For HfTiSi4 (Amm2), we look for the share of Si replaced by Al that brings the lattice parameter c to 14.10 Å, allowing a tolerance of 0.01 Å. Each run is a calculation with PBE in VASP. It is worth stating the constraint explicitly: the only settings available for runs are 0, 5, 12.5 and 25 %.

A first run at 25 % yields 14.02 Å. The first run used a setting at one end of the available range, and its value came out too low. Only settings on one side remain, so the next run uses 5 %. It gives 14.10 Å. With this the target of 14.10 Å is reached within the tolerance, and the search ends after two runs.